Using MACE 0.3.16 with MACE-MPA-0+D3(BJ), we go through 10 crystals of space group R3m, one at a time, to find a longitudinal speed of sound of 6.13 km/s within 0.10 km/s. The table below lists the mean nearest-neighbour distance for every candidate, taken from earlier calculations.

| candidate | mean nearest-neighbour distance (Å) |
|---|---|
| ScZnInO4 | 2.0427 |
| AlGaIn3N5 | 2.0064 |
| Y2AlInN4 | 2.2790 |
| Zn2Be3Cd2Te7 | 2.5363 |
| MgZn4O5 | 1.9863 |
| Li3NbTe3Se | 2.5416 |
| BeSnAs2 | 2.3729 |
| In2AsP | 2.5798 |
| ZnHgTeSe | 2.6140 |
| ZnHgS2 | 2.3888 |

We let earlier results for crystals of space group R3m guide the choice. In those, the ones with a larger mean nearest-neighbour distance mostly have a lower longitudinal speed of sound.

For Zn2Be3Cd2Te7, the first candidate, we obtain 3.81 km/s.

With the result below the target, the next choice is ScZnInO4, which has a smaller mean nearest-neighbour distance of 2.0427 Å. Its result is 6.18 km/s.

That matches the target of 6.13 km/s, so this is the crystal we were looking for, found after two runs.